The question here is which of 14 crystals that contain lead has a longitudinal speed of sound of 3.468 km/s, within 0.100 km/s. I calculated the longitudinal speed of sound for one candidate at a time with MACE-MPA-0 in MACE.

For all candidates the mean atomic mass is known beforehand, as shown here.

| candidate | structure | mean atomic mass (u) |
|---|---|---|
| Ba3ZrPb2O9 | P4/mmm | 70.77 |
| Nb3SnPb2O9 | P4/mmm | 63.72 |
| Ge2Pb2Te3Se | Pmmm | 127.68 |
| Ba3PbO | Pm-3m | 127.04 |
| SnPbSeS | R3m | 109.24 |
| GeSnPb5C5 | Cm | 107.28 |
| In2PbO4 | Cc | 71.55 |
| RbPb2AsBr2 | P-6m2 | 122.43 |
| CdPb2S3 | P-3m1 | 103.83 |
| LaTiAlPbO6 | P4/nmm | 51.70 |
| Pb6SeS5 | P-3m1 | 123.54 |
| Li2PbO3 | Cmc2_1 | 44.85 |
| SiGePb2O8 | Pm | 53.59 |
| ZnCuPb2O6 | R3 | 63.93 |

Earlier results for crystals that contain lead show that those with a higher mean atomic mass mostly have a lower longitudinal speed of sound, and I used this to guide the choice.

A first calculation for ZnCuPb2O6 gave 4.434 km/s. To bring the value down, I chose CdPb2S3, whose mean atomic mass is higher at 103.83 u. Its result was 3.454 km/s. That places the crystal within the tolerance, and the search among the candidates ended there.